Which of 12 crystals that contain antimony reaches an effective electron mass of 0.24 mₑ? A deviation of up to 0.02 mₑ is accepted. The candidates are calculated one after the other, using r2SCAN in VASP 6.6.1. Input data: the minimum direct gap of each candidate, from earlier calculations.

```json
[
  {"candidate": "Al2GaInSbAsP2", "structure": "Cm", "minimum direct gap (eV)": 0.34},
  {"candidate": "Hf2Sb2O7", "structure": "Fd-3m", "minimum direct gap (eV)": 2.57},
  {"candidate": "SiSb2O7", "structure": "P6_3/m", "minimum direct gap (eV)": 2.58},
  {"candidate": "CuSiSbS", "structure": "R3m", "minimum direct gap (eV)": 1.17},
  {"candidate": "Rb3Sb", "structure": "Fm-3m", "minimum direct gap (eV)": 1.20},
  {"candidate": "AlIn2Sb3", "structure": "Imm2", "minimum direct gap (eV)": 0.62},
  {"candidate": "Li5SbO5", "structure": "C2/m", "minimum direct gap (eV)": 4.22},
  {"candidate": "AlIn3Sb2P2", "structure": "Amm2", "minimum direct gap (eV)": 0.39},
  {"candidate": "Al3Ga3Sb5As", "structure": "P3m1", "minimum direct gap (eV)": 0.37},
  {"candidate": "CaMg2Sb2", "structure": "P-3m1", "minimum direct gap (eV)": 2.00},
  {"candidate": "NaSbO2", "structure": "C2/c", "minimum direct gap (eV)": 1.76},
  {"candidate": "K4ZnSb2", "structure": "C222_1", "minimum direct gap (eV)": 1.44}
]
```

For crystals that contain antimony, earlier results link the minimum direct gap to the effective electron mass. A larger minimum direct gap mostly means a larger effective electron mass. Candidates are chosen accordingly.

Hf2Sb2O7 is calculated first. It gives 0.49 mₑ. The last result is too high. A crystal with a smaller minimum direct gap is next. This is AlIn2Sb3, with a minimum direct gap of 0.62 eV. It gives 0.04 mₑ. The target should lie near a minimum direct gap of 1.49 eV, by a straight line through the last two results. K4ZnSb2 has 1.44 eV, the nearest value left. The calculation gives 0.22 mₑ. This is the crystal looked for. The search concludes.